## Determination of the strain along [001] under uniaxial stress that yields a target volume per atom in HfPt8Mo (P-1)

The target is a volume per atom of 15.41 Å³ for HfPt8Mo (P-1), within 0.01 Å³. The corresponding strain along [001] under uniaxial stress is located by a sequence of PBEsol calculations in VASP. The available runs are restricted to -2.4, -1.2, 0, +1.2 and +2.4 %, and no intermediate settings can be computed.

The initial run is made at 0 % and yields 15.34 Å³.

The current value is too low. It is known that stretching a crystal usually gives it more volume. The search therefore moves to +1.2 %, which yields 15.41 Å³. The target, 15.41 Å³, is thus reached within the tolerance after two runs.